Finding a crystal with the right defect formation energy among germanium vacancies in crystals that contain tin

We have 12 germanium vacancies in crystals that contain tin, and we want the one whose defect formation energy comes to 2.11 eV, give or take 0.07 eV. Each candidate gets its own PBEsol calculation in GPAW 26.7.0.

Here is the outward shift of the neighbours for each candidate, known from earlier calculations:

```
candidate  crystal structure                                                                 defect  mean outward shift of neighbours (Å)
SiGe2Sn                 P3m1                   Ge vacancy (next to 3 Ge and 1 Sn), cell of 35 atoms                                 -0.29
GeSnSe4                  I-4  Ge vacancy, +0.8% biaxial strain in the (001) plane, cell of 29 atoms                                 -0.61
GeSn                wurtzite                                           Ge vacancy, cell of 35 atoms                                 -0.42
Si2Ge5Sn                P3m1                   Ge vacancy (next to 3 Si and 1 Sn), cell of 31 atoms                                 -0.54
Ge5Sn                   P3m1                             Ge vacancy (site 4 of 5), cell of 23 atoms                                 -0.44
Si4Ge4SnC                 Cm                             Ge vacancy (site 4 of 4), cell of 29 atoms                                 -0.56
Ge2Sn3C                 P3m1                             Ge vacancy (site 2 of 2), cell of 23 atoms                                 -0.44
Si4Ge3Sn                P3m1                            Ge vacancy (next to 4 Ge), cell of 31 atoms                                 -0.21
Si4Ge5Sn3               P3m1                             Ge vacancy (site 5 of 5), cell of 35 atoms                                 -0.56
Ge4Sn                   Imm2                             Ge vacancy (site 5 of 5), cell of 29 atoms                                 -0.48
Ta6GeSn                 Pm-3                                           Ge vacancy, cell of 31 atoms                                  0.06
SiGe5Sn2                 R3m                             Ge vacancy (site 1 of 5), cell of 31 atoms                                 -0.55
```

For germanium vacancies in crystals that contain tin, earlier results suggest that a larger outward shift of the neighbours mostly goes with a higher defect formation energy. That tells us which candidate to try.

1. First up is the Ge vacancy in Si4Ge3Sn, with a defect formation energy of 2.22 eV.
2. The result exceeds the target, so a smaller outward shift of the neighbours is needed. The Ge vacancy in SiGe2Sn has -0.29 Å and gives 2.09 eV.

That settles it: this is the crystal we were looking for, found after two runs.